At which biaxial strain in the (100) plane does the mean nearest-neighbour distance of ZrVP (Pnma) reach 2.4841 Å, within 0.0010 Å? Calculations with PBEsol in GPAW answer this. Runs are possible only at -1.5, -1, -0.5 and 0 %.

A first run at 0 % yields 2.4973 Å. The current value is too high. Since stretching a crystal usually moves its atoms apart, the next run uses -0.5 %, which gives 2.4910 Å. From a straight line through the last two results, the target lies near -1.05 %. At -1 %, the closest available setting, the result is 2.4848 Å. This meets the target 2.4841 Å within the tolerance. The search ends here, after three runs.

Each run from this workflow appears below, in the sequence in which it was made.

```
strain (%)  mean nearest-neighbour distance (Å)
0                                        2.4973
-0.5                                     2.4910
-1                                       2.4848
```